NbReWS6 (single layer): the biaxial strain in its plane for a given ionisation energy

This search looks for the biaxial strain in its plane that gives NbReWS6 (single layer) an ionisation energy of 5.958 eV ± 0.010 eV. The runs are made with HSE06@PBE in GPAW 26.7.0. The structures were not relaxed with the method used here. They were relaxed with r2SCAN first. Runs are possible only at 0, +1.2, +2.4 and +3.6 %.

The search begins at +1.2 %, which gives 5.875 eV. This is too low. One run does not show which way to go, so a second run follows at +3.6 %. It gives 5.721 eV. A linear estimate from the last two runs puts the target at about -0.1 %. The closest setting on offer is 0 %. It gives 5.960 eV. This lies within the tolerance. The search ends after three runs.

All runs are listed below in the order they were made.

| strain (%) | ionisation energy (eV) |
|---|---|
| 1.2 | 5.875 |
| 3.6 | 5.721 |
| 0 | 5.960 |